## A wanted in-plane stress for Li4NiPdAs4 (C2/m): finding the right biaxial strain in the (001) plane

Here it is shown how the biaxial strain in the (001) plane can be found at which the in-plane stress of Li4NiPdAs4 (C2/m) equals 0.6 GPa to within 0.1 GPa. Each run is a calculation with PBEsol in VASP. It should be kept in mind that runs are possible at -1, -0.5, +0.5 and +1 % and at no other settings.

To begin with, a calculation is made at -0.5 %. It gives -0.6 GPa. The result obtained so far is too low. This can be corrected by using the fact that more stretching needs more tensile stress. On that basis +1 % is chosen, giving 1.1 GPa. By a linear estimate through the last two points, about +0.56 % would be needed. The run is therefore made at +0.5 %, the nearest available setting, and gives 0.6 GPa. The result is close enough to the target, 0.6 GPa, and no further runs are needed. In total, three runs were made.